**Si5GeN8 (I-4): reaching a target band gap by varying the biaxial strain in the (110) plane**

Here I looked for the biaxial strain in the (110) plane that gives Si5GeN8 (I-4) a band gap of 2.96 eV, allowing a deviation of 0.03 eV. All runs used PBE in GPAW 26.7.0. Since the calculations can only be done at 0, +1, +2 and +3 %, the question really comes down to which of these settings gets closest.

I started at 0 %, which gives 3.56 eV. Starting at an extreme setting has a useful consequence here: the value was too high, so every remaining candidate lies on the same side. The next run used +2 % and returned 3.19 eV.

From the last two runs, a linear estimate gives about +3.2 %. Taking the nearest available setting, +3 %, the result is 2.96 eV. This result is within the tolerance, which ends the search.